## Locating the pressure that gives HfC (rock salt) a chosen shear modulus

The aim is to find the pressure at which the shear modulus of HfC (rock salt) reaches 173.18 GPa, to within 0.80 GPa. Calculations with PET-OMAD-S in UPET are used for this. Only the following settings can be calculated: 0, 4, 8 and 12 GPa.

At 0 GPa, the first result is 160.02 GPa. An extreme setting was tried first and gave too low a value. The remaining options all lie on one side, so 8 GPa comes next: 173.35 GPa. That meets the target of 173.18 GPa within the tolerance, and the search stops after two runs.